The goal is a volume per atom of 26.481 Å³, within 0.010 Å³, for GaIn3SbP3 (Pm), and the setting we vary is the strain along [010] under uniaxial stress. All runs use PET-MAD-S 1.6 in UPET. The calculations can only be carried out at -1, -0.5, 0, +0.5 and +1 %, so the answer has to come from among these settings.

The search begins at 0 %, where the value is 26.431 Å³. Our current value is too low. Physics points the way here: stretching a crystal usually gives it more volume. Following that, we moved to +1 % and obtained 26.547 Å³.

A straight line through the last two runs reaches the target at about +0.43 %. The nearest available setting is +0.5 %, and it gives 26.488 Å³. This meets the tolerance, and the search is finished.